## Candidates from crystals with the rock-salt structure with a prescribed maximum zone-centre phonon frequency without LO shift

This section describes a search among 11 crystals with the rock-salt structure for a maximum zone-centre phonon frequency without LO shift of 132.49 cm⁻¹ (tolerance 10.00 cm⁻¹). Candidates were calculated sequentially with optB88-vdW in CP2K 2026.2. The following table lists, for each candidate, the mean nearest-neighbour distance established in earlier calculations.

```
candidate  mean nearest-neighbour distance (Å)
ZrP                                      2.655
ScBi                                     3.024
YN                                       2.452
TaP                                      2.536
NbC                                      2.254
YBi                                      3.170
AlAs                                     2.669
AlN                                      2.032
TaB                                      2.297
LaBi                                     3.339
KH                                       2.805
```

For crystals with the rock-salt structure, earlier calculations indicate that the maximum zone-centre phonon frequency without LO shift is mostly lower where the mean nearest-neighbour distance is larger. This relation informed the order in which candidates were examined.

For AlN, taken first, the result is 433.39 cm⁻¹. As the result exceeds the target, we turned to KH, whose mean nearest-neighbour distance is larger (2.805 Å). The calculated value is 492.62 cm⁻¹. The calculation for KH runs counter to the rule of thumb, indicating that factors other than the mean nearest-neighbour distance also play a role. Since the result is too high, a candidate with a larger mean nearest-neighbour distance was selected, namely LaBi (3.339 Å), which gives 105.61 cm⁻¹. A straight line through the last two results puts the target at a mean nearest-neighbour distance of about 3.302 Å. Of the remaining candidates, YBi comes closest (3.170 Å), and it gives 134.82 cm⁻¹. Its value matches the target of 132.49 cm⁻¹ within the tolerance, so this is the crystal being looked for.